This search finds the biaxial strain in the (001) plane that gives NaBiS2 (I4_1/amd) a mean nearest-neighbour distance of 2.825 Å, within 0.001 Å. Each run is an r2SCAN calculation in VASP 6.6.1. Calculations are available only at 0, +1, +2 and +3 %.

A first calculation at 0 % returns 2.815 Å. The value so far is too low. Since stretching a crystal usually moves its atoms apart, the next run uses +2 %, which gives 2.822 Å.

Drawing a straight line through the last two points puts the target near +2.9 %. At +3 %, the nearest available setting, the value is 2.825 Å. The value falls within the tolerance, and no further runs are needed.